Which of 11 crystals of three elements has an effective hole mass of 1.91 mₑ, within 0.07 mₑ? The effective hole mass is calculated with r2SCAN+D3(BJ)-ATM in the unnamed plane-wave code, one candidate at a time. Before these calculations, all structures had been relaxed with r2SCAN.

The table lists the band gap of each candidate from earlier calculations.

```
candidate  structure  band gap (eV)
Al2In3P5         R3m           1.57
Zr4HfO10        R-3m           3.90
Zn5Cd2S7         R3m           1.96
ZrSiC2          P3m1           1.14
ZrHf3O8           P1           4.65
Zn5Cd2Te7        R3m           1.35
TaNb5O15          P1           3.09
AlGa4As5         R3m           1.13
LuYO3           C2/m           4.73
Ta5NbO15          P1           3.37
Zn5Cd2Se7        R3m           1.32
```

Among crystals of three elements, a larger band gap has mostly gone with a larger effective hole mass in earlier results. The search uses this to pick the next candidate.

For Zn5Cd2Se7, the first candidate, the effective hole mass comes out as 0.40 mₑ.

Too low, so the search moves to a larger band gap. ZrHf3O8, with 4.65 eV, gives 1.92 mₑ.

The search ends with this crystal, which meets the target of 1.91 mₑ after two runs.